**Selecting crystals of space group P3m1 by maximum zone-centre phonon frequency without LO shift**

Which of 16 crystals of space group P3m1 has a maximum zone-centre phonon frequency without LO shift of 245 cm⁻¹, within 10 cm⁻¹? Candidates are calculated one after another with PET-OMat-S+D3(BJ) in UPET.

Below, the volume per atom of each candidate is given as found in earlier calculations.

```
candidate    volume per atom (Å³)
LuCuIN                     19.382
Mo4Te3Se5                  21.279
Bi6TeSe5                   29.964
WMoTeS3                    18.998
Al8Te4Se3S                 26.950
ZrAg2WS4                   18.489
Zn3Cd3Te5S                 29.763
Ga4B2Sb3As3                22.473
In8Se5S3                   28.058
GeSeS                      21.192
GaIn2As3                   26.723
Zn3CdSe2S2                 22.396
ZrSn2Se2S4                 23.247
Zr3HfSe7S                  24.026
ZrVSnS6                    20.383
BaBeSe2                    28.402
```

Within crystals of space group P3m1, earlier results link a larger volume per atom to a lower maximum zone-centre phonon frequency without LO shift in most cases, which guides the choice of candidates. The first candidate is ZrSn2Se2S4, with a maximum zone-centre phonon frequency without LO shift of 346 cm⁻¹. Since the result exceeds the target, GaIn2As3 follows, its volume per atom being larger at 26.723 Å³. The result is 244 cm⁻¹. The search ends here, since this crystal meets the target of 245 cm⁻¹.